**Finding a crystal with a target volume per atom among crystals that contain boron**

Among 8 crystals that contain boron, we look for one whose volume per atom comes to 11.6 Å³, with a tolerance of 0.2 Å³. We compute the volume per atom candidate by candidate, using HSE06 in the unnamed plane-wave code.

Each candidate comes with a known mean atomic mass, listed in the table below.

```
candidate,structure,mean atomic mass (u)
BN,zinc blende,12.4
GaBAs2,I-42d,57.6
ZrB2,P6/mmm,37.6
MgB,CsCl type,17.6
GaB,P4/mmm,40.3
BP,zinc blende,20.9
BAs,zinc blende,42.9
BN,P6_3/mmc,12.4
```

To choose the next candidate, I rely on earlier results for crystals that contain boron: those with a higher mean atomic mass mostly have a larger volume per atom.

1. We begin the search with BN (zinc blende). Its volume per atom comes out as 5.8 Å³.
2. The value falls short of the target. We therefore try GaB, which has a higher mean atomic mass of 40.3 u, and obtain 11.5 Å³.

The search stops here, after two runs, because this crystal meets the target closely enough.